**Searching films that contain indium for a given surface energy**

Which of 13 films that contain indium has a surface energy of 1.503 J/m², within 0.050 J/m²? The surface energy is calculated with PET-OMat-S in UPET 0.3.1, one candidate at a time. From earlier calculations we know the mean nearest-neighbour distance of each candidate. These values are collected below.

| candidate | crystal structure | film | mean nearest-neighbour distance (Å) |
|---|---|---|---|
| InAgS2(110) | I-42d | 8.4 Å | 2.4626 |
| Al2GaIn2P5(010) | Cm | 4.0 Å | 2.3590 |
| InFeCo2(110) | Heusler | 4.2 Å | 2.4549 |
| InAlSb2(110) | I-42d | 9.0 Å | 2.7328 |
| Al2InN3(11-20) | P3m1 | 9.8 Å | 1.9042 |
| GaIn3P4(11-20) | R3m | 4.1 Å | 2.4439 |
| InCuSeS(010) | Cc | 11.9 Å | 2.3691 |
| Lu2InPd2(100) | P4/mbm | 11.4 Å | 2.8352 |
| ScAl2InN4(11-20) | P3m1 | 5.0 Å | 1.9051 |
| InN(110) | zinc blende | 10.7 Å | 2.1472 |
| AlInBAs3(100) | Imm2 | 7.6 Å | 2.3205 |
| In2Ni3Bi2(001) | C2/m | 5.1 Å | 2.5751 |
| Y4InN5(010) | Immm | 4.8 Å | 2.2896 |

The choice is guided by earlier results for films that contain indium, in which a larger mean nearest-neighbour distance mostly comes with a lower surface energy. The search starts with InAlSb2(110), which gives 0.437 J/m². To bring the value up, we pick a crystal whose mean nearest-neighbour distance is smaller: InN(110), at 2.1472 Å. The result is 1.311 J/m². This is too low, so the next candidate should have a smaller mean nearest-neighbour distance: ScAl2InN4(11-20), with 1.9051 Å. It gives 1.498 J/m². Its value matches the target of 1.503 J/m² within the tolerance, and the search stops after three runs.